Calculations with r2SCAN in GPAW are carried out on 15 crystals of space group Cm, one at a time, to find one with a minimum direct gap of 0.686 eV, within 0.100 eV. The crystal structures used in these calculations had previously been relaxed with PBEsol. The known values of mean atomic mass for the candidates are given below.

```
candidate    mean atomic mass (u)
AlGaIn2S5O                   50.3
Al2SbAs2P                    59.4
Al4B2As5P                    44.6
Ga2In4As3P3                  76.4
RbPTeH2O3                    36.8
Sc5AlN6                      28.0
YSc3GaN5                     36.4
Al2Ga4As5P                   61.5
Al2Ga4AsP5                   46.9
AlGaIn4N6                    53.3
Al3InAs3N                    54.3
Cd5HgTe3Se3                 115.2
ScAlGaInO6                   35.2
Ga7SbAs2P4                   63.1
AlGa7As5P3                   61.4
```

The selection of candidates is guided by earlier results for crystals of space group Cm, in which a higher mean atomic mass mostly goes with a smaller minimum direct gap.

1. The search begins with Sc5AlN6. Its minimum direct gap is calculated to be 1.999 eV.
2. The target has been exceeded, which calls for a higher mean atomic mass. The next candidate is Al3InAs3N, with 54.3 u, and the result is 0.946 eV.
3. From the last two results, a linear estimate indicates a mean atomic mass of approximately 60.8 u. The next candidate is therefore AlGa7As5P3 (61.4 u), with the result 1.464 eV.
4. The result for AlGa7As5P3 moved away from the target, contrary to the rule of thumb, which shows that the mean atomic mass is not the only factor. The search continues. As the result is too high, a candidate with a higher mean atomic mass is taken next. For Ga2In4As3P3 (76.4 u), the calculation gives 0.662 eV.

This crystal meets the criterion, and no further candidates need to be examined.